Search among crystals that contain lanthanum for a target band gap

Which of 10 crystals that contain lanthanum has a band gap of 2.997 eV, within 0.100 eV? The band gap is calculated for one candidate at a time, with PBEsol in GPAW. Values of the formation energy from earlier calculations are given below for all candidates.

```
candidate                  formation energy (eV/atom)
LaCo2As2 (I4/mmm)                             -0.7859
LaRhGe3 (I4mm)                                -0.8222
La2VCoO6 (P4/mmm)                             -2.6599
LaInO3 (cubic perovskite)                     -2.2705
LaGa3Rh (I4mm)                                -0.7248
BaLaAg10 (Pmmm)                               -0.0411
BaSrLaRuO6 (R3)                               -2.4180
LaNbSi2O8 (I-4m2)                             -2.8191
LaY2NbO7 (Cmcm)                               -3.4377
La2MgTiO6 (P2_1/c)                            -3.3377
```

The choice was guided by earlier results for crystals that contain lanthanum, in which the band gap is mostly smaller where the formation energy is higher.

The calculation for the first candidate, La2VCoO6, yields 0.000 eV.

With the result too low, LaY2NbO7 is taken next, as its formation energy of -3.4377 eV/atom is lower. It gives 3.005 eV.

The target of 2.997 eV is matched within the tolerance by this crystal, and the search was closed after two runs.